We sought the biaxial strain in its plane at which the mean nearest-neighbour distance of GaIn3Se3S (single layer) reaches 2.5307 Å, within 0.0020 Å, using PET-MAD-S 1.6 calculations in UPET. Only the settings -1.5, -0.75, 0, +0.75 and +1.5 % are accessible in the present set of runs.

Our initial setting of 0 % gives 2.5457 Å. At this stage the result was too high. It is known that stretching a crystal usually moves its atoms apart, so −1.5 % was chosen next, giving 2.5296 Å.

The result agrees with the target of 2.5307 Å within the tolerance, so the search stopped here. The interpolated setting for exactly 2.5307 Å is about −1.398 %.